Runs at different values of the share of Zn replaced by In were performed with HSE06 in VASP in order to bring the maximum gap near the Fermi level of BaZn2O3 (Immm) to 2.723 eV, within 0.040 eV. The structures used here were obtained from a previous relaxation with r2SCAN. Runs are possible at 0, 5.56, 10 and 25 % only, and no other settings were considered.

The first calculation, at 0 %, gives 3.134 eV. With the first run placed at the extreme setting and its value too high, all remaining candidates lay on one side. Of these, 10 % was calculated next and yielded 2.587 eV. The last two runs define a straight line that meets the target near 7.5 %. The closest setting that can be used is 5.56 %, which gives 2.797 eV. Neither 5.56 % nor 10 % gives a result within the tolerance of the target, although these neighbouring settings bracket 2.723 eV. The closest result is that of 5.56 %, 2.797 eV. By linear interpolation, the target would be reached at about 7.1 %.

A complete list of the runs, arranged in the sequence in which they were carried out, is given in the table below.

| share replaced (%) | max. gap near the Fermi level (eV) |
|---|---|
| 0 | 3.134 |
| 10 | 2.587 |
| 5.56 | 2.797 |